The biaxial strain in the (001) plane at which MnMoGe2 (P2_1) reaches a target in-plane stress

Using MACE-MPA-0 in MACE, we look for the biaxial strain in the (001) plane at which the in-plane stress of MnMoGe2 (P2_1) comes to -5.4 GPa, with a tolerance of 0.5 GPa. For this question, the available settings are -2, -1, +1 and +2 %, and we cannot compute any values in between.

We start at +2 % and obtain 4.2 GPa. So far the result is too high. We know that more stretching needs more tensile stress. This points to +1 %, which yields 2.2 GPa. From a linear estimate based on the last two runs, we expect the target near -2.8 %. We run at -2 %, the closest available setting, and obtain -5.3 GPa. This meets the target of -5.4 GPa within the tolerance, and the search finishes after three runs.